The task is to pick from 14 crystals of two elements the one whose density is 10.17 g/cm³, to within 0.40 g/cm³. Each candidate in turn is calculated with AM05, using VASP. As a guide, here is the known mean atomic mass of every candidate.

```
candidate  structure  mean atomic mass (u)
GeSe       rock salt                 75.80
FeCo       CsCl type                 57.39
Al3Ag           Cmmm                 47.20
In2Au      CdI2 type                142.20
CdS        NiAs type                 72.23
TiMo       CsCl type                 71.91
Li3N          P6/mmm                  8.71
GaCo       CsCl type                 64.33
Ti3Ga       P6_3/mmc                 53.33
Zn3P2          Pn-3m                 51.62
WSi2          I4/mmm                 80.00
Al2Ni          P-62m                 37.55
WMo           P4/nmm                139.90
CoPt          P4/mmm                127.01
```

Earlier results for crystals of two elements link the two properties: a higher mean atomic mass usually means a higher density. We use this to choose.

1. First comes TiMo, with a result of 7.84 g/cm³.
2. This lies below the target. We move to a higher mean atomic mass and pick WSi2 (80.00 u). It gives 10.01 g/cm³.

This crystal fits. No further candidate is needed.